Matching a desired maximum atomic spin moment within a set of crystals of space group P2/m

To find a crystal among 8 crystals of space group P2/m whose maximum atomic spin moment is 3.32 μB, within 0.10 μB, we run PBEsol calculations in CP2K for one candidate at a time. We begin from the mean nearest-neighbour distance of each candidate, known from earlier calculations and shown in the table below.

| candidate | mean nearest-neighbour distance (Å) |
|---|---|
| Cr3WSb4 | 2.732 |
| Co5Si3Ge2 | 2.389 |
| ZrCrAgTe4 | 2.827 |
| Na3Cr3GeO8 | 2.044 |
| ZrCrAgS4 | 2.471 |
| VCuBr2F | 2.300 |
| CoAu3Sn4 | 2.676 |
| ZrCrAgSe4 | 2.615 |

For crystals of space group P2/m, a larger mean nearest-neighbour distance mostly goes with a larger maximum atomic spin moment, as earlier results show. We use this to choose among the candidates.

1. The search opens with VCuBr2F, whose maximum atomic spin moment is 3.07 μB.
2. That falls short, so a crystal with a larger mean nearest-neighbour distance is next. For ZrCrAgS4, with a mean nearest-neighbour distance of 2.471 Å, we find 3.12 μB.
3. This is too low, so we turn to a crystal with a larger mean nearest-neighbour distance: ZrCrAgSe4, with 2.615 Å. It gives 3.32 μB.

It matches the target of 3.32 μB, and the search stops with this crystal.